A value of the biaxial strain in the (010) plane is sought for which WSnO5 (Amm2) has a strain normal to the plane of 1.3 %, within 0.1 %. The strain normal to the plane is calculated with MACE-MPA-0 using MACE. The available settings are restricted to -2, -1, +1 and +2 %.

The first run, at -1 %, gives 0.6 %. Because a crystal that is stretched in a plane usually gets thinner across it, a value that is too low indicates on which side the search should continue. Accordingly, -2 % is tried next, and 1.3 % is obtained. The tolerance is met, and no further runs are needed. In all, two runs were made.